Finding the right biaxial strain in the (001) plane for a chosen minimum direct gap in Al4Ga2As3P3 (Pm)

The question here is which biaxial strain in the (001) plane brings the minimum direct gap of Al4Ga2As3P3 (Pm) to 1.993 eV, within 0.010 eV. We answer it with mBJ calculations in VASP. The crystal structures were relaxed beforehand with r2SCAN, a different method from the one used for these values. Only -1.5, -1, -0.5 and 0 % are available as settings for the runs.

The first run, at 0 %, gives 2.122 eV.

The opening run sat at one end of the range of settings, and its value was too high. With only one direction left to explore, we move to -1 %, which produces 2.029 eV.

On a straight line through the last two points, the target sits at about -1.39 %. The closest setting available is -1.5 %, with a result of 1.970 eV.

The target of 1.993 eV turns out to lie in a gap between two neighbouring settings, -1.5 % and -1 %. Neither result is within the tolerance, so no setting qualifies. The closer one is -1.5 %, with 1.970 eV, and a straight-line estimate between them places the target at about -1.31 %.

For reference, here are all the runs, in the order they were carried out.

| strain (%) | minimum direct gap (eV) |
|---|---|
| 0 | 2.122 |
| -1 | 2.029 |
| -1.5 | 1.970 |